# Searching vanadium-doped crystals for a target change in volume per atom

Which of 10 vanadium-doped crystals has a change in volume per atom of 1.104 %, within 0.200 %? We calculate the change in volume per atom one candidate at a time with CHGNet 0.3.0+D3(BJ) in the chgnet package.

The following table gives the distance to the site's neighbours of the candidates, taken from earlier calculations.

\begin{tabular}{lrrr}
\hline
candidate & crystal structure & defect & mean distance to neighbours (Å) \\
\hline
WMoTeSe3 & P3m1 & V-doped, cell of 24 atoms & 2.5211 \\
ZrTi2S6 & P-3m1 & V-doped, cell of 36 atoms & 2.3971 \\
MgHfTiO5 & Amm2 & V-doped, cell of 48 atoms & 1.9986 \\
ZrSe2 & CdI2 type & V-doped, cell of 27 atoms & 2.5697 \\
Zr2HfTiO8 & I-42m & V-doped, cell of 60 atoms & 2.1678 \\
BaSi6N8O & Imm2 & V-doped, cell of 32 atoms & 1.7986 \\
MgZn2HgTe4 & P-4m2 & V-doped, cell of 32 atoms & 2.5584 \\
ZrHfSi2O8 & Cm & V-doped, cell of 36 atoms & 1.9575 \\
WMoSe3S & P3m1 & V-doped, cell of 24 atoms & 2.4854 \\
WMo3Se3S5 & Pm & V-doped, cell of 24 atoms & 2.3944 \\
\hline
\end{tabular}

We choose candidates using a trend from earlier results for vanadium-doped crystals: where the distance to the site's neighbours is larger, the change in volume per atom is mostly smaller.

Our first calculation, for V-doped MgHfTiO5, yields -1.330 %.

This is too low, so we move to a crystal with a smaller distance to the site's neighbours: V-doped BaSi6N8O, with 1.7986 Å. It gives 1.183 %.

This crystal meets the target of 1.104 %, so the search ends after two runs.